At which biaxial strain in the (001) plane does the in-plane stress of Si2GeC (P-4m2) come to 1.90 GPa, within 0.40 GPa? We answer this with calculations using LDA in SIESTA. Runs are possible only at -2, -1, +1 and +2 %, and the search therefore stays within this set.

We start at −1 % and obtain −2.39 GPa. The current value is too low. Since more stretching needs more tensile stress, the search moves to +2 %, which gives 3.49 GPa. A straight line through the two latest runs points to about +1.2 %. The closest available setting, +1 %, returns 1.98 GPa. This lies within the tolerance, and the search ends after three runs.